Search over biaxial strain in the (001) plane for a set band gap of GeN2 (Pa-3)

The question is which biaxial strain in the (001) plane brings the band gap of GeN2 (Pa-3) to 2.66 eV, within 0.01 eV. Calculations with r2SCAN in the unnamed code answer it. The available settings are 0, +0.5, +1 and +1.5 %. No others can be run.

Starting at 0 % yields 2.96 eV.
The first setting lay at the edge of the range. The resulting value was too high. The search could only continue in one direction. It continued with +0.5 %. The value there is 2.86 eV.
A straight line through the last two results points to roughly +1.50 %. The next run uses +1.5 %, the nearest setting. It yields 2.66 eV.
This matches the target within the tolerance. The search ends here.